Which of the crystals that contain sulfur has the wanted maximum zone-centre phonon frequency without LO shift

The search covers 13 crystals that contain sulfur for a maximum zone-centre phonon frequency without LO shift of 210.69 cm⁻¹, within 10.00 cm⁻¹. Each candidate is run separately with PET-OMAD-S in UPET 0.3.1. Earlier calculations give the volume per atom of each candidate:

```
candidate	structure	volume per atom (Å³)
SiSn3S8	R-3m	21.602
Ba2Ag2CS	P-6m2	23.050
ZnCd2SeS2	P3m1	23.883
InAgS2	P3m1	24.160
Sc2ZrS2N2	P-6m2	16.533
SnPb4S5	Immm	25.302
ScCdPS	R3m	24.947
HfSiS	P4/nmm	16.208
HgS	zinc blende	25.329
AlGaIn2S6	P-6m2	20.687
BeCd2SeS2	Imm2	21.787
Zn2CdTeS2	P3m1	23.913
Cd5Se4S	R3m	27.434
```

The choice is guided by earlier results for crystals that contain sulfur: a larger volume per atom has mostly come with a lower maximum zone-centre phonon frequency without LO shift. Starting with ZnCd2SeS2, the calculated maximum zone-centre phonon frequency without LO shift is 316.02 cm⁻¹. The result is too high. Next comes HgS, whose volume per atom is larger (25.329 Å³). It gives 169.45 cm⁻¹. A straight line through the last two results puts the target at a volume per atom of about 24.922 Å³. Of those left, ScCdPS comes nearest (24.947 Å³) and gives 341.44 cm⁻¹. To come down, the next choice is SnPb4S5, whose volume per atom of 25.302 Å³ is larger. It gives 214.02 cm⁻¹. This crystal is the one the search was looking for.